The task is to find which of 13 crystals that contain tungsten has a mean nearest-neighbour distance of 2.3964 Å, within 0.0040 Å. The mean nearest-neighbour distance is calculated one candidate at a time with PET-OMat-S+D3(BJ) in UPET. For each candidate, the mean atomic mass is already known, as listed below.

```
candidate    structure  mean atomic mass (u)
W2Se3S            P3m1                 106.1
W3MoTeSe4S3         Pm                  98.9
W2SeS3            P3m1                  90.5
WMoSe2S2         P-6m2                  83.6
WMo3S8        P6_3/mmc                  60.7
W2Te3Se           P3m1                 138.2
W2Se3S            P2/m                 106.1
WMoO4            P-6m2                  57.3
W2SeS3          P2_1/m                  90.5
WMo3Se2S6           Pm                  68.5
WMo3Se4S4         P3m1                  76.3
W2MoSe2S4         P3m1                  83.3
W2Se3S              Cm                 106.1
```

A helpful pattern from earlier work on crystals that contain tungsten is that those with a higher mean atomic mass mostly have a larger mean nearest-neighbour distance. We can use that to decide which candidate to try.

The first candidate is WMo3Se2S6, and its mean nearest-neighbour distance comes out at 2.4194 Å. The result is above the target. I therefore moved to a crystal with a lower mean atomic mass, namely WMo3S8 (60.7 u), which gives 2.3988 Å. This crystal is the answer, since its result is within the tolerance of the target.